Searching among crystals that contain tungsten for a crystal with a target shear modulus

Which of 9 crystals that contain tungsten has a shear modulus of 31.6 GPa, within 3.0 GPa? The shear modulus is calculated for one candidate at a time with SevenNet-0 in SevenNet 0.13.0.

Earlier calculations give the mean nearest-neighbour distance for every candidate, as the following table shows.

```
candidate    structure  mean nearest-neighbour distance (Å)
Hf2VWC4           C2/m                               2.1863
NbWSi2          Pmc2_1                               2.5608
WTeO6              R32                               1.9313
TaW2Mo2         I4/mmm                               2.7243
Ti2TaCo8W          R3m                               2.4704
MnW3             Fm-3m                               2.7133
Ti4WN5            Immm                               2.1233
VW2MoC4           Pmm2                               2.1696
Ta2W2Si5Ge3         Pm                               2.6374
```

Earlier results for crystals that contain tungsten show that those with a larger mean nearest-neighbour distance mostly have a lower shear modulus. This guides the choice of the next candidate.

1. Starting with Hf2VWC4, the calculated shear modulus is 97.9 GPa.
2. The result lies above the target, which points to a larger mean nearest-neighbour distance. The next candidate is TaW2Mo2, with 2.7243 Å, and it gives 26.1 GPa.
3. From the last two points, a straight line suggests a mean nearest-neighbour distance of about 2.6831 Å. Among those left, MnW3 is closest at 2.7133 Å. Its result is 39.1 GPa.

The search is concluded at this step. Given the rule that guided it and the values obtained, the mean nearest-neighbour distance sought lies between 2.7133 Å and 2.7243 Å. Among the candidates that have not been tried, there is none in this range. For comparison, the closest result was that of TaW2Mo2, at 26.1 GPa, after three runs in total.